For MgCdF4 (Cmmm), the biaxial strain in the (010) plane that gives an in-plane stress of 3.926 GPa within 0.800 GPa is determined with LDA, using SIESTA. Only the settings -3, -1.5, +1.5 and +3 % are available for runs.

The search is started at +3 %, where 6.936 GPa is obtained. The value obtained so far is too high. Since more stretching needs more tensile stress, +1.5 % was run next, and 3.759 GPa was obtained.

The result is close enough to 3.926 GPa, so the search is ended. In total, two runs were made. Interpolated between the calculated points, the setting for exactly 3.926 GPa is about +1.58 %.